Search for the thickness of a film with (100) faces that gives Zr4ZnPt (C2/m) a target density of states near the Fermi level

At which thickness of a film with (100) faces does Zr4ZnPt (C2/m) have a density of states near the Fermi level of 1.02 states/eV per atom? A deviation of up to 0.02 states/eV per atom is accepted. The search uses PBEsol calculations run in VASP 6.6.1. Calculations can be performed at 5.4, 10.9, 16.3 and 21.7 Å and at no other setting.

Run 1: 5.4 Å. Result: 1.47 states/eV per atom. Step one took the extreme setting. The value came out too high. This leaves settings on a single side. 10.9 Å is chosen next. The result is 1.20 states/eV per atom. Moving on in the same direction, the next run is at 16.3 Å. The result is 1.11 states/eV per atom. The result moved toward the target but did not reach it. So the search continues to 21.7 Å. It gives 1.03 states/eV per atom. This value is within the tolerance around the target of 1.02 states/eV per atom. The search is complete after four runs.